The question for this entry: which of 10 crystals that contain scandium has a band gap of 1.19 eV, within 0.10 eV? We calculate the band gap with PBE in SIESTA, one candidate at a time.

From earlier calculations we already know the formation energy of every candidate. Here they are:

<table>
<tr><th>candidate</th><th>formation energy (eV/atom)</th></tr>
<tr><td>ScCrC2 (P6_3/mmc)</td><td>−0.438</td></tr>
<tr><td>KScFe2O4 (P4/mmm)</td><td>−1.915</td></tr>
<tr><td>Sc2InN3 (I4/mmm)</td><td>−1.375</td></tr>
<tr><td>La2LuScO6 (P4/mmm)</td><td>−3.302</td></tr>
<tr><td>ScN (zinc blende)</td><td>−1.830</td></tr>
<tr><td>ScTi6Mo (P-6m2)</td><td>0.090</td></tr>
<tr><td>Sc6AlInN8 (P2/m)</td><td>−1.712</td></tr>
<tr><td>Sc3SnN (Pm-3m)</td><td>−1.280</td></tr>
<tr><td>Sc2AlInO6 (Cm)</td><td>−2.917</td></tr>
<tr><td>YSc2InAs4 (I4/mmm)</td><td>−1.009</td></tr>
</table>

To pick candidates we lean on earlier results for crystals that contain scandium: those with a higher formation energy mostly have a smaller band gap.

1. We begin with Sc2AlInO6 and obtain 3.00 eV.
2. Above target, so we go to Sc2InN3, whose formation energy is higher at −1.375 eV/atom. Result: 0.55 eV.
3. The linear estimate says a formation energy of about −1.778 eV/atom. We pick ScN, whose formation energy of −1.830 eV/atom is the closest available, and obtain 2.42 eV.
4. Drawing a straight line through the last two points, we expect the target near a formation energy of −1.531 eV/atom. So we take Sc6AlInN8 (−1.712 eV/atom) and get 0.56 eV.

Closing this search with no result. The formation energy we need lies between −1.830 eV/atom and −1.712 eV/atom, judging from the results and from the rule we used to choose candidates. There is no candidate left untried in that range. Our best result was 0.56 eV, obtained for Sc6AlInN8.